Which of the crystals of four elements has the wanted density?

Here the question is which of 15 crystals of four elements reaches a density of 7.0 g/cm³, give or take 0.3 g/cm³. The density is computed for one candidate at a time, with PET-OMAD-S in UPET.

The table gives the known mean atomic mass of every candidate.

\begin{tabular}{lr}
\hline
candidate & mean atomic mass (u) \\
\hline
ZrTaMoSi6 (P2) & 59.6 \\
Ba2ZnWO6 (Fm-3m) & 62.0 \\
Mg2ZnGe3S6 (P2/m) & 43.7 \\
AlGa2InAs4 (Pm) & 72.6 \\
Sc2Nb2CuAu (Cm) & 89.4 \\
HfTiGe2O6 (Fm-3m) & 46.8 \\
HfTiW2O8 (Cmm2) & 60.2 \\
Nb2PtIrMo4 (Pm) & 119.6 \\
Ta2ReMoP4 (Pmm2) & 96.0 \\
Al2Ga3InSb6 (P31m) & 92.4 \\
BaSrTi2O6 (I4mm) & 41.7 \\
SnPb4Te2Se3 (Cm) & 144.0 \\
InGeBiSe4 (I-4m2) & 101.8 \\
Zn2GePbO6 (R3) & 50.7 \\
Al4SbP2N (P-4m2) & 38.2 \\
\hline
\end{tabular}

We can use a trend from earlier results for crystals of four elements: those with a higher mean atomic mass mostly show a higher density. BaSrTi2O6 is the first candidate. Its result is 5.6 g/cm³. This is too low, so we move to a crystal with a higher mean atomic mass: ZrTaMoSi6, with 59.6 u. It gives 6.8 g/cm³. That is within the tolerance, so the search ends with this crystal.